Searching among films that contain sulfur for a given work function

The question was which of 14 films that contain sulfur would reach a work function of 3.753 eV, to within 0.100 eV. To answer it, the work function was calculated for one candidate after another with PBEsol, using GPAW. For each candidate, the mean nearest-neighbour distance was known from earlier calculations. The values were as follows.

| candidate | crystal structure | film | mean nearest-neighbour distance (Å) |
|---|---|---|---|
| TaNbCS(010) | Imm2 | 9.5 Å | 2.26 |
| Hf2S(10-10) | P6_3/mmc | 11.6 Å | 2.56 |
| MnS2(001) | Fd-3m | 4.7 Å | 2.16 |
| NbS2(100) | rutile | 9.0 Å | 2.37 |
| CuS2(001) | Pa-3 | 5.7 Å | 2.16 |
| Mg2HgPbS4(110) | – | 11 Å, Pb at the surface | 2.60 |
| ScCu2PS2(100) | I4/mmm | 3.7 Å | 2.27 |
| TlBiS2(11-20) | R-3m | 6.1 Å | 2.83 |
| ScS(110) | – | 9 Å, Sc at the surface | 2.51 |
| V2SeS(100) | Pmmn | 6.4 Å | 2.29 |
| PdSeS(010) | P2_1/c | 8.6 Å | 2.26 |
| YS(001) | rock salt | 21.8 Å | 2.69 |
| NbS(11-20) | WC type | 8.2 Å | 2.46 |
| Pb2TeS(11-20) | R-3m | 6.5 Å | 2.94 |

The choice was guided by earlier results for films that contain sulfur, in which a larger mean nearest-neighbour distance was mostly found together with a smaller work function.

First, Hf2S(10-10) was calculated, giving a work function of 3.965 eV. The value was too high. The next candidate therefore had a larger mean nearest-neighbour distance: Mg2HgPbS4(110), with 2.60 Å, which gave 3.778 eV. Since this was close enough to 3.753 eV, this crystal was the one looked for and the search ended after two runs.